Task: find which of 12 crystals that contain strontium had a formation energy of -2.8163 eV/atom, within 0.1000 eV/atom. The formation energy was calculated with PBE in VASP 6.6.1, one candidate at a time.

Values of volume per atom from earlier calculations, one per candidate:

\begin{tabular}{lr}
\hline
candidate & volume per atom (Å³) \\
\hline
Cs5Sr2Sb3 (I4/mmm) & 50.18 \\
SrZr2PbO6 (Pmm2) & 14.83 \\
SrFe3Ge (P4/nmm) & 17.60 \\
Sr2MgWO6 (Fm-3m) & 12.77 \\
BaSr3Ta2In2O12 (I4mm) & 14.36 \\
Na5SrCaP3 (I-4m2) & 25.99 \\
SrIn4Ni (Cmcm) & 24.20 \\
Sr2Mn2Pb (Pbam) & 28.74 \\
Sr2Cd5Ni5 (P-6m2) & 20.24 \\
BaSrCd4As4 (P-3m1) & 27.41 \\
Sr2ZrHfO6 (R3m) & 14.40 \\
K2Ba3Sr2Ca (R3m) & 60.41 \\
\hline
\end{tabular}

For crystals that contain strontium, earlier results showed volume per atom and formation energy rising together: where the volume per atom was larger, the formation energy was mostly higher as well. The candidates were chosen accordingly.

The search began with BaSrCd4As4. Result: -0.6390 eV/atom. To bring the value down toward the target, a smaller volume per atom was tried: BaSr3Ta2In2O12, at 14.36 Å³, which gave -2.5993 eV/atom. From a straight line through the last two points, the target lay at a volume per atom of about 12.92 Å³. Sr2MgWO6, at 12.77 Å³, was the closest match left, and it gave -2.7645 eV/atom. Sr2MgWO6 met the target with -2.7645 eV/atom, after three runs.